Which of these 13 films with (11-20) faces has a surface energy of 0.506 J/m², within 0.080 J/m²? The surface energy is calculated for one candidate at a time with LDA in VASP.

We have the mean nearest-neighbour distance for all candidates from earlier calculations. They are listed here.

```
candidate	crystal structure	film	mean nearest-neighbour distance (Å)
MnTe(11-20)	NiAs type	6.1 Å	2.536
AlIr(11-20)	R-3m	4.2 Å	2.564
AlGa4As3P2(11-20)	R3m	3.9 Å	2.327
RuWN2(11-20)	P3m1	7.1 Å	1.965
CdPbTeSe(11-20)	R3m	8.5 Å	2.729
GaAlSb2(11-20)	R3m	8.6 Å	2.626
MnSiSb2(11-20)	P3m1	4.0 Å	2.634
NaFeO2(11-20)	R-3m	4.3 Å	1.945
CoNiSi4(11-20)	R-3m	5.6 Å	2.276
MgB2(11-20)	P6/mmm	6.1 Å	1.880
MgZnO2(11-20)	R-3m	8.9 Å	2.018
ZnCu3(11-20)	R-3m	5.1 Å	2.417
LuScO3(11-20)	P3m1	5.1 Å	2.003
```

Among films with (11-20) faces, a larger mean nearest-neighbour distance has mostly gone with a lower surface energy in earlier results. That guides the choice here.

1. We start with MnTe(11-20) and get 1.069 J/m².
2. The last result sits above the target. Next comes CdPbTeSe(11-20), with its larger mean nearest-neighbour distance of 2.729 Å, and it gives 0.397 J/m².
3. Drawing a straight line through the last two results, the target should lie near a mean nearest-neighbour distance of 2.698 Å. The closest remaining candidate is MnSiSb2(11-20) (2.634 Å), which gave 0.599 J/m².

The window for the mean nearest-neighbour distance is 2.634 Å to 2.729 Å, based on the results so far and the rule guiding the search. Checked against the untried candidates, it comes up empty. The nearest value we found was 0.599 J/m², for MnSiSb2(11-20). The search ends without a match.